# Identification of a crystal with a given density among crystals of space group C2/m that contain platinum

The question addressed was which of 12 crystals of space group C2/m that contain platinum attains a density of 12.15 g/cm³, within 0.20 g/cm³. The density was calculated successively for single candidates, using PBE with the unnamed code. The following table lists the candidates together with their known mean atomic mass.

<table>
<tr><th>candidate</th><th>mean atomic mass (u)</th></tr>
<tr><td>Cd4Pt3</td><td>147.84</td></tr>
<tr><td>Fe3Pt2</td><td>111.54</td></tr>
<tr><td>Fe2CoNi3Pt2</td><td>92.11</td></tr>
<tr><td>Al2Cu2Pt</td><td>75.23</td></tr>
<tr><td>Fe4NiPtB6</td><td>45.17</td></tr>
<tr><td>Al3CoNiPt</td><td>65.61</td></tr>
<tr><td>Cu5Pt</td><td>85.47</td></tr>
<tr><td>MnFe2CoNi2Pt2</td><td>91.64</td></tr>
<tr><td>Mn2Fe2CoNiPt2</td><td>91.17</td></tr>
<tr><td>NiCu2Pt</td><td>95.22</td></tr>
<tr><td>Fe6Co4NiPt</td><td>68.71</td></tr>
<tr><td>NiPtRu2</td><td>113.98</td></tr>
</table>

The selection is guided by earlier results for crystals of space group C2/m that contain platinum, in which a higher mean atomic mass mostly went with a higher density.

1. The first candidate was Cu5Pt, for which a density of 11.19 g/cm³ was obtained.
2. A result below the target was obtained, so NiCu2Pt was selected, having a higher mean atomic mass of 95.22 u. The calculation gave 12.46 g/cm³.
3. A linear estimate from the last two results indicated a mean atomic mass of about 92.84 u. The nearest remaining candidate, Fe2CoNi3Pt2 (92.11 u), yielded 12.18 g/cm³.

The target of 12.15 g/cm³ is thus met within the tolerance, and the search is concluded after three runs.